Calculations with HSE06, run in VASP, are made one candidate at a time to find which of 10 crystals that contain tin reaches a volume per atom of 28.02 Å³, within 0.70 Å³. Each candidate is listed here with its mean atomic mass, which needs no new calculation.

```
candidate    structure  mean atomic mass (u)
MgAg2SnTe4       I-42m                 108.6
Na2ZnSnSe3S         Cm                  62.4
HfSnO4          I4_1/a                  60.2
ZrSnO4          I4_1md                  45.7
SnO2            rutile                  50.2
MgIn2SnAs4        Aem2                  84.0
ZnIn2SnP4        I-42m                  67.2
SiSn             P-3m1                  73.4
SnO2                P1                  50.2
Si5SnN8             Pm                  26.5
```

Within crystals that contain tin, those with a higher mean atomic mass have mostly shown a larger volume per atom in earlier results, and this guides the search. The first candidate is ZnIn2SnP4, and its volume per atom comes out as 24.19 Å³. The result lies below the target. The next candidate therefore has a higher mean atomic mass: SiSn, at 73.4 u, which gives 26.98 Å³. A linear estimate based on the last two results points to a mean atomic mass of about 75.7 u, and MgIn2SnAs4, the nearest remaining candidate at 84.0 u, yields 27.97 Å³. This crystal meets the target within the tolerance, which ends the search after three runs.